### Screening tellurium vacancies by defect formation energy

We search 11 tellurium vacancies for one with a defect formation energy of 1.45 eV, within 0.04 eV. Each candidate is calculated in turn with rVV10 in the unnamed code. Earlier calculations give the maximum shift of a host atom for every candidate, as listed here.

| candidate | crystal structure | defect | max. shift of a host atom (Å) |
|---|---|---|---|
| Ge2Sb2Te5 | P-3m1 | Te vacancy (next to 6 Ge), cell of 35 atoms | 0.171 |
| W4Te7Se | P3m1 | Te vacancy (site 6 of 7), cell of 35 atoms | 0.290 |
| ZrPtTeS3 | P3m1 | Te vacancy, cell of 23 atoms | 0.135 |
| GeSb2Te2Se2 | R3m | Te vacancy (next to 3 Sb), cell of 27 atoms | 0.390 |
| WMo3Te4Se4 | P3m1 | Te vacancy (site 3 of 4), cell of 35 atoms | 0.241 |
| Ge4TeSe2S | Pm | Te vacancy, cell of 31 atoms | 0.609 |
| GeBi2Sb2Te7 | P3m1 | Te vacancy (site 7 of 7), cell of 47 atoms | 0.732 |
| ScGe2SbTe5 | P3m1 | Te vacancy (next to 3 Ge), cell of 35 atoms | 0.548 |
| MoTe2 | R3m | Te vacancy (site 1 of 2), cell of 35 atoms | 0.168 |
| ReMo3Te8 | Pmm2 | Te vacancy (site 4 of 4), cell of 23 atoms | 0.134 |
| ZrMoTe4 | P2_1/m | Te vacancy (site 4 of 4), cell of 23 atoms | 0.204 |

In earlier results for tellurium vacancies, a larger maximum shift of a host atom usually came with a lower defect formation energy. The search makes use of this. First we calculate the Te vacancy in ScGe2SbTe5 and obtain 2.06 eV. We need a lower value, so we choose the Te vacancy in GeBi2Sb2Te7 with its larger maximum shift of a host atom of 0.732 Å. It gives 1.46 eV. This crystal is the one we were looking for.